The biaxial strain in the (001) plane is to be found at which Ba3HfSn2O9 (P4/mmm) has a minimum direct gap of 1.679 eV, within 0.020 eV. Calculations are done with optB88-vdW in CP2K. Calculations are possible at -3, -2, -1 and 0 % and at no other setting.

First, −1 % is tried, giving 1.481 eV.
Too low. Since one run does not show which way to go, −2 % is tried next and gives 1.583 eV.
A straight line through the two latest results meets the target at about −2.9 %. The setting −3 % is taken as nearest and gives 1.685 eV.
This result lies within the tolerance, so no further runs are needed. Total: three runs.

The runs are collected in the following table, in the order in which they were carried out.

```
strain (%)	minimum direct gap (eV)
-1	1.481
-2	1.583
-3	1.685
```